Which biaxial strain in the (0001) plane gives Zn3TlAs2P (P-6m2) a density of 6.303 g/cm³, within 0.008 g/cm³? To find out, we ran r2SCAN calculations in VASP at several settings. We were able to run the calculations at -1, -0.5, 0, +0.5 and +1 %, and at no other settings.

Starting at 0 %, we obtain 6.364 g/cm³. With the value too high, the choice of the next setting follows from the fact that stretching a crystal usually lowers its density. Accordingly, +1 % is tried next, and it yields 6.303 g/cm³. Since this matches the target of 6.303 g/cm³ within the tolerance, no further runs are needed.